Screening crystals of space group R3m for a target Debye temperature

We look among 8 crystals of space group R3m for one with a Debye temperature of 364.35 K, within 7.00 K. The Debye temperature is calculated for one candidate at a time, with PBEsol in the unnamed plane-wave code.

The table lists the mean atomic mass of each candidate, which is already known.

| candidate | mean atomic mass (u) |
|---|---|
| TiAlCN | 25 |
| MgCd4Te3Se2 | 101 |
| Ga3In2P5 | 59 |
| Ga4SbAs2P | 73 |
| Zn2CdHgS4 | 72 |
| V2Ru3Ge2 | 79 |
| Al3GaCd4As4S4 | 64 |
| Mg2Zn3SeS4 | 45 |

Among crystals of space group R3m, those with a higher mean atomic mass mostly have a lower Debye temperature, according to earlier results. The search uses this trend.

We start with Zn2CdHgS4. It gives 244.69 K. Below the target, the search moves to a lower mean atomic mass and takes Ga3In2P5 (59 u). This gives 360.89 K. It meets the target within the tolerance. The search ends after two runs.